We search 12 crystals that contain germanium for one with a minimum direct gap of 3.7 eV, within 0.1 eV. Each candidate is calculated in turn with HSE06@PBE in GPAW 26.7.0. We took the structures as relaxed with PBE and did not relax them again.

The known mean atomic mass of each candidate is given in the following table.

```json
[
  {"candidate": "Si2GeSnO8", "structure": "R3m", "mean atomic mass (u)": 31},
  {"candidate": "K2Hg3Ge2Se8", "structure": "C2", "mean atomic mass (u)": 97},
  {"candidate": "Mg2GeSnN4", "structure": "Pc", "mean atomic mass (u)": 37},
  {"candidate": "GeO2", "structure": "I4_1/amd", "mean atomic mass (u)": 35},
  {"candidate": "Ag2GeS3", "structure": "Cmc2_1", "mean atomic mass (u)": 64},
  {"candidate": "GeC", "structure": "wurtzite", "mean atomic mass (u)": 42},
  {"candidate": "In2Ge2O7", "structure": "C2/m", "mean atomic mass (u)": 44},
  {"candidate": "Ge3Sn3N8", "structure": "P-6", "mean atomic mass (u)": 49},
  {"candidate": "Cs2GeCl6", "structure": "Fm-3m", "mean atomic mass (u)": 61},
  {"candidate": "Li2GeO3", "structure": "Cmc2_1", "mean atomic mass (u)": 22},
  {"candidate": "Si7Ge8Sn", "structure": "Cm", "mean atomic mass (u)": 56},
  {"candidate": "ZnGeCl6", "structure": "R-3", "mean atomic mass (u)": 44}
]
```

For crystals that contain germanium, earlier results suggest that as the mean atomic mass rises, the minimum direct gap tends to fall. That helps in choosing which candidate to try. We start with ZnGeCl6, which gives 2.4 eV. Too low, so we pick a lower mean atomic mass. For Li2GeO3, with 22 u, we get 5.4 eV. From the last two results, a linear estimate suggests a mean atomic mass of about 34 u. We take GeO2, the nearest remaining crystal at 35 u, and get 4.3 eV. A linear estimate from the last two results places the target near a mean atomic mass of 42 u. The closest remaining candidate is GeC, with 42 u. It gives 3.7 eV. This is the crystal we were after, which ends the search after four runs.